**Target volume per atom for AlGa2N3 (Imm2): search over strain along [010] under uniaxial stress**

The strain along [010] under uniaxial stress is sought at which AlGa2N3 (Imm2) has a volume per atom of 11.175 Å³, to within 0.008 Å³. The volume per atom is calculated with PBEsol using the unnamed plane-wave code. Calculations are available only at the following settings: -1, 0, +1 and +2 %.

The first run, at 0 %, gives 11.069 Å³. It is known that stretching a crystal usually gives it more volume. As the value was too low, the search moved to +2 %, and the result was 11.174 Å³. The result agrees with the target of 11.175 Å³ within the tolerance, so no further runs were made.